We have 11 crystals of space group Pmm2 and want one with a density of 7.7 g/cm³, allowing 0.3 g/cm³. Calculations with vdW-DF-cx in SIESTA 5.4.2 are made for one candidate at a time. The table below lists the mean atomic mass of each candidate, which is already known.

| candidate | mean atomic mass (u) |
|---|---|
| ZrTiPb2O6 | 65 |
| NbWTeS3 | 83 |
| Nb3Zn | 86 |
| ZrTiSi2O8 | 27 |
| ZrSnPb2O6 | 72 |
| TiSnPb2O6 | 68 |
| HfSiSnC | 84 |
| HfSnPb2O6 | 81 |
| NbPtIrW5 | 175 |
| CaTiCl2O2 | 32 |
| ZnCd3O4 | 58 |

For crystals of space group Pmm2, earlier results suggest that mean atomic mass and density mostly rise together. A candidate with a higher mean atomic mass is therefore likely to have a higher density, and we choose accordingly.

1. First we calculate ZnCd3O4 and find 6.7 g/cm³.
2. This is too low, so we turn to a crystal with a higher mean atomic mass: TiSnPb2O6, whose mean atomic mass is 68 u. It gives 8.4 g/cm³.
3. A linear estimate from the last two results points to a mean atomic mass of about 64 u. Of those left, ZrTiPb2O6 is nearest at 65 u. It gives 7.9 g/cm³.

This crystal meets the requirement, which completes the search.